# Screening crystals of space group Pmc2_1 that contain oxygen by density

This page tracks a search among 14 crystals of space group Pmc2_1 that contain oxygen. The goal is a density of 4.22 g/cm³, give or take 0.10 g/cm³. Candidates are calculated one by one with r2SCAN in the unnamed code.

The table below gives the known mean atomic mass of each candidate.

\begin{tabular}{lr}
\hline
candidate & mean atomic mass (u) \\
\hline
CaAlNO & 24 \\
MgZnO2 & 30 \\
WSnO5 & 55 \\
InAuSnO4 & 71 \\
HfTiO4 & 48 \\
Zr2S3O & 49 \\
ZnAlNO & 31 \\
InAgSnO4 & 58 \\
AlCdNO & 42 \\
Zn2SO & 45 \\
MoSnO5 & 42 \\
InCuSnO4 & 52 \\
HfWO5 & 63 \\
LiInSnO4 & 43 \\
\hline
\end{tabular}

We pick candidates using earlier results for crystals of space group Pmc2_1 that contain oxygen. In that group, mean atomic masses and densities mostly rise together.

First up is LiInSnO4, with a density of 5.99 g/cm³. Too high. We move to a lower mean atomic mass and try ZnAlNO (31 u). The result is 4.61 g/cm³. The last two results suggest, by a straight line, a mean atomic mass of about 28 u. Among those left, MgZnO2 is nearest with 30 u. It yields 4.28 g/cm³. The result is close enough to the target. So this crystal is the one we wanted.